Screening crystals of space group Aea2 by minimum direct gap

This search looks for a minimum direct gap of 1.305 eV, within 0.050 eV, among 8 crystals of space group Aea2. Each candidate is calculated in turn with rev-vdW-DF2 in VASP.

Known values of the mean nearest-neighbour distance, from earlier calculations, are listed for each candidate in the table.

```
candidate  mean nearest-neighbour distance (Å)
SCl                                       2.03
SBr                                       2.13
SeO2                                      1.66
SeI                                       2.50
TeI                                       2.98
SI                                        2.26
SO2                                       1.45
SeBr                                      2.40
```

In earlier results for crystals of space group Aea2, a larger mean nearest-neighbour distance usually accompanies a smaller minimum direct gap. Candidates are chosen with this in mind.

SO2 is calculated first. The result is 3.207 eV.

This exceeds the target. The next candidate has a larger mean nearest-neighbour distance. We choose SeI, with 2.50 Å, which yields 1.056 eV.

A straight line through the last two results puts the target at a mean nearest-neighbour distance of about 2.38 Å. Among the remaining candidates, SeBr comes nearest, at 2.40 Å. It gives 1.320 eV.

With this result inside the tolerance, the search identifies this crystal and stops.